I wanted to know at which biaxial strain in the (001) plane the mean nearest-neighbour distance of TiWN (Cm) reaches 2.053 Å, within 0.001 Å. I answered this with calculations using AM05 in SIESTA. I can only run the calculation at the following settings: -2.25, -1.5, -0.75 and 0 %.

I started at 0 %, which gives 2.066 Å. So far the value is too high. Since stretching a crystal usually moves its atoms apart, I moved to −0.75 %, which gives 2.059 Å. A straight line through the two latest runs points to about −1.39 %. The nearest available setting is −1.5 %, where I obtained 2.053 Å. With this result the search is finished, after three runs in total.